Which of 14 crystals that contain carbon has an elastic constant C11 of 282 GPa, within 10 GPa? To answer this, candidates are calculated one after another using SevenNet-l3i5 in SevenNet.

The candidates and their formation energy, as obtained in earlier calculations, are tabulated below.

| candidate | formation energy (eV/atom) |
|---|---|
| TiTaC2 (P4/mmm) | −0.834 |
| Ta3AlC (Pm-3m) | −0.359 |
| Ta8C5 (R-3m) | −0.599 |
| SiSnC2 (P6_3mc) | 0.413 |
| HfSi7C8 (P3m1) | −0.188 |
| SnC (zinc blende) | 0.746 |
| TiCrC2 (R-3m) | −0.410 |
| ZrVC2 (P4/mmm) | −0.377 |
| Hf2Ti2CN3 (R-3m) | −1.567 |
| TaNb2CN2 (P-6m2) | −0.760 |
| K2Pb2CS (P3m1) | 0.146 |
| Ti3Nb3Al2C4 (P3m1) | −0.721 |
| TaNbC2 (P4/mmm) | −0.580 |
| Zr3Si5C8 (P3m1) | 0.018 |

Among crystals that contain carbon, a higher formation energy has mostly gone with a lower elastic constant C11 in earlier results. This trend is used to choose which candidate to try.

1. Ta8C5 is taken first, and its elastic constant C11 is 353 GPa.
2. With the value above the target, a candidate with a higher formation energy is needed, and Ta3AlC (−0.359 eV/atom) gives 453 GPa.
3. Ta3AlC does not follow the expected trend: its result is further from the target. The formation energy alone is therefore not a reliable guide, and the search carries on. Since the result is above the target, SiSnC2 is chosen next for its higher formation energy of 0.413 eV/atom. Its result is 279 GPa.

This is the crystal that was sought, and the search ends here.